Which pressure gives Sr2ZrNbO6 (P4/mmm) a density of 5.509 g/cm³? A result within 0.020 g/cm³ counts as a hit. Runs are made with PET-MAD-S 1.6 in UPET. Settings in between cannot be run. The allowed settings are 0, 3, 6 and 12 GPa.

The first run is at 6 GPa. It gives 5.694 g/cm³. The last result was too high. The next step follows from the fact that pressure raises the density. We therefore try 3 GPa. The run gives 5.605 g/cm³.

By a straight line through the last two points, the target lies at about -0.2 GPa. We run at 0 GPa, the nearest setting. This gives 5.510 g/cm³. The tolerance is met. The search took three runs in total.

The next table collects the runs described so far. They are listed in the order they were made.

| pressure (GPa) | density (g/cm³) |
|---|---|
| 6 | 5.694 |
| 3 | 5.605 |
| 0 | 5.510 |